Lattice thermal conductivity at 300 K of GaP (zinc blende) as a function of pressure

We search for the pressure that brings the lattice thermal conductivity at 300 K of GaP (zinc blende) to 105.8 W/(m K) within 0.5 W/(m K), using PBEsol in VASP 6.6.1. The available runs cover 0, 0.5, 1 and 2 GPa and no settings in between.

The first run, at 0 GPa, gives 102.8 W/(m K). The search opens at the extreme end of the range, and the result there is too low. That leaves settings on one side only. We run 0.5 GPa next and obtain 105.9 W/(m K). That meets the target of 105.8 W/(m K) within the tolerance, and the search stops.